Which of these 14 films with (110) faces has an ionisation energy of 6.81 eV, give or take 0.20 eV? We work through them one by one with LDA runs in SIESTA. Structures come from an earlier relaxation with r2SCAN. Below is the band gap per candidate, as found in earlier calculations.

```
candidate       crystal structure    film  band gap (eV)
Ga2SeS(110)                Pmn2_1  10.4 Å            1.4
SnSiO4(110)                C222_1  10.2 Å            2.5
ScNiSb(110)          half-Heusler  12.8 Å            0.2
CaBrCl(110)                  P2/m  14.2 Å            4.3
AlN(110)                rock salt  21.5 Å            1.3
NaLiSiH6(110)               F-43m   5.0 Å            2.0
NbN(110)                   I4_1md  17.5 Å            0.2
Cs2TlMoF6(110)              Fm-3m   6.8 Å            1.1
IrO2(110)                I4_1/amd   5.5 Å            0.2
Pb2TeSe(110)                 P4mm   9.5 Å            0.6
Mg2SeS(110)                P4/mmm   5.3 Å            2.7
LiGe2N3(110)               Cmc2_1  14.3 Å            2.6
Sr2SeS(110)                P4/mmm  12.4 Å            2.5
BN(110)               zinc blende   7.6 Å            2.3
```

For films with (110) faces, past results show band gap and ionisation energy mostly rising together: a larger band gap, a higher ionisation energy. That steers the search. Run 1 is NbN(110), and the ionisation energy comes out as 2.92 eV. Too low, so we chose Mg2SeS(110), with a larger band gap of 2.7 eV. It gives 5.80 eV. Below target. Next is CaBrCl(110), with a larger band gap (4.3 eV). Result: 6.91 eV. That matches 6.81 eV within the tolerance, so this is our crystal.